Searching point defects in crystals that contain molybdenum for a target substitution energy

Which of 11 point defects in crystals that contain molybdenum has a substitution energy of -0.531 eV, within 0.080 eV? We calculate the substitution energy with PET-OMAD-S+D3(BJ) in UPET 0.3.1, one candidate after another. The table below collects the distance to the site's neighbours of every candidate from earlier calculations.

| candidate | crystal structure | defect | mean distance to neighbours (Å) |
|---|---|---|---|
| W3MoS8 | Imm2 | V-doped, cell of 24 atoms | 2.3256 |
| Mo2TeSe3 | P3m1 | As-doped, −1.5% biaxial strain in the (0001) plane, cell of 54 atoms | 2.5584 |
| WMoSeS3 | Pm | P-doped, cell of 24 atoms | 2.4264 |
| Mo2SeS3 | P3m1 | As-doped, cell of 24 atoms | 2.5399 |
| CdMoTeO6 | P-42_1m | Zn-doped, cell of 36 atoms | 2.0034 |
| WMoSe4 | P-6m2 | As-doped, cell of 24 atoms | 2.5491 |
| WMoTe2Se2 | P3m1 | Br-doped, cell of 24 atoms | 2.5608 |
| WMoS4 | R3m | V-doped, cell of 24 atoms | 2.3225 |
| MoTeSe | P-3m1 | S-doped, cell of 24 atoms | 2.3951 |
| MoSeS | P-6m2 | As-doped, cell of 24 atoms | 2.5437 |
| WMo3S8 | Pmm2 | Se-doped, cell of 24 atoms | 2.5008 |

Among point defects in crystals that contain molybdenum, a larger distance to the site's neighbours mostly goes with a higher substitution energy, according to earlier results. The search uses this to pick the next candidate.

The first candidate is V-doped WMoS4, and its substitution energy comes out as -0.263 eV. The result is too high. A smaller distance to the site's neighbours points to Zn-doped CdMoTeO6, with 2.0034 Å, and the calculation gives -0.454 eV. This crystal is the one the search looks for, so it ends here.